### Search over biaxial strain in the (100) plane for a target minimum direct gap in K2SnO3 (Pnma)

This search fixes the biaxial strain in the (100) plane for which K2SnO3 (Pnma) reaches a minimum direct gap of 2.37 eV, give or take 0.01 eV. Calculations: PBE, SIESTA 5.4.2. The structures come from an earlier relaxation with PBEsol, a different method from the one used here. The only settings we can calculate are 0, +1.5, +3 and +4.5 %.

The run at 0 % gives 2.40 eV. The value from the first run, at an end of the range, is too high. The search therefore continues on the remaining side with +3 %, and the result is 2.34 eV. The linear estimate from the last two runs points to +1.5 %. We run at +1.5 %, the closest setting we have, and get 2.37 eV. The value is close enough to 2.37 eV, so the search closes after three runs.